This section searches 10 crystals that contain sulfur for one whose density is 2.14 g/cm³, within 0.10 g/cm³. Each candidate is calculated separately with PBE in VASP.

The mean atomic mass of each candidate is already known and is listed below.

| candidate | structure | mean atomic mass (u) |
|---|---|---|
| Lu2ZnS4 | spinel | 78 |
| K4GeCS6 | P-62m | 36 |
| Li8SeS3 | Pm-3m | 19 |
| Zn2Cd2HgS5 | R3m | 72 |
| Na3PS4 | P-42_1c | 29 |
| CoNi2S4 | spinel | 44 |
| ScCuS2 | P3m1 | 43 |
| Sn3PbSeS3 | P4/mmm | 92 |
| Mg3Se2S | I-4m2 | 44 |
| Ga2TeS | Pmn2_1 | 75 |

Among crystals that contain sulfur, earlier calculations indicate that those with a higher mean atomic mass generally also have a higher density, and the selection was made on this basis. For the first candidate, Lu2ZnS4, the density comes out as 5.67 g/cm³. Since the result is too high, Li8SeS3 is chosen next for its lower mean atomic mass of 19 u. Its calculated value is 1.99 g/cm³. By a straight line through the last two points, the target corresponds to a mean atomic mass of about 21 u. Na3PS4, with 29 u, is the closest of the remaining crystals and gives 2.16 g/cm³. Its value lies within the tolerance, and it is thus the crystal sought.